In this part I wanted to find out at which biaxial strain in the (010) plane the minimum direct gap of ScInCu2O4 (C2/m) reaches 1.521 eV, within 0.010 eV. To answer this I ran calculations with rSCAN in GPAW 26.7.0. Before these calculations, I had relaxed the crystal structures with r2SCAN. Only 0, +1, +2 and +3 % could be used as settings in my runs.

The first calculation was at +3 %, and the result was 1.386 eV. The starting setting was already at the limit of the range, and the value was too low, so only one direction was left to search. The run with +2 % gave 1.451 eV. From a linear estimate based on the last two runs, the target should be at about +0.9 %. I ran the closest available setting, +1 %, and got 1.520 eV. The result is within the tolerance, which ended the search after three runs.

The table below lists all of my runs in the order I made them.

```
strain (%)  minimum direct gap (eV)
3                             1.386
2                             1.451
1                             1.520
```